Which of 9 crystals that contain germanium has a volume per atom of 32.2 Å³, to within 0.6 Å³? We calculate the volume per atom with PET-MAD-S 1.6 in UPET 0.3.1, one candidate at a time.

The table below gives the known mean atomic mass of each candidate.

```
candidate,structure,mean atomic mass (u)
Ge3Sn3P8,P-6,58.70
Ga2CuGeN4,P-6m2,41.46
CdCu2GeS4,I-42m,55.05
SiGe3,C2/m,61.49
Si3GeC4,Amm2,25.62
TiGeO3,P4mm,33.70
ZnGeSe2,R-3m,73.99
Ti3AlGe2,P6_3/mmc,52.64
MgAg2GeTe4,I-4,102.88
```

Earlier results for crystals that contain germanium show that those with a higher mean atomic mass mostly have a larger volume per atom. This guides the choice of the next candidate.

1. We calculate Si3GeC4 first and obtain 10.7 Å³.
2. Too low. The next candidate, ZnGeSe2, has a higher mean atomic mass (73.99 u) and gives 20.5 Å³.
3. Since this falls short, we choose a candidate with a higher mean atomic mass, namely MgAg2GeTe4 (102.88 u). Its result is 31.9 Å³.

So this crystal is the answer, matching 32.2 Å³ closely enough.